A density of 7.65 g/cm³, within 0.10 g/cm³, is looked for among 13 crystals of space group R-3m. Candidates are calculated singly with rev-vdW-DF2 in CP2K 2026.2.

The candidates are listed with their known mean atomic mass.

```
candidate  mean atomic mass (u)
TlSbSe2                     121
InAlN2                       42
Bi8Te9                      166
Zn2SeS                       60
ScAlN2                       25
Ga2PN                        46
CdBr2                        91
ZrTiGe2                      71
ScGaN2                       36
Li2HCl                       13
Pt                          195
Al2Cu5Rh                     59
PbBi2Se4                    134
```

Previous calculations on crystals of space group R-3m mostly show a higher density for those with a higher mean atomic mass. The search was guided accordingly.

The first candidate is Zn2SeS, for which 5.61 g/cm³ is obtained.

The result is below the target. CdBr2, whose mean atomic mass is higher (91 u), is calculated next, and 5.07 g/cm³ is obtained.

The rule of thumb is not followed by CdBr2, whose result lies further from the target. Other factors than the mean atomic mass must play a part, and the search is continued. With the result below the target, PbBi2Se4 is calculated next, as its mean atomic mass of 134 u is higher. This yields 7.46 g/cm³.

With the result below the target, Bi8Te9 is calculated next, as its mean atomic mass of 166 u is higher. This yields 7.61 g/cm³.

Since the result lies within the tolerance of the target, the search among the crystals is ended here, after four runs.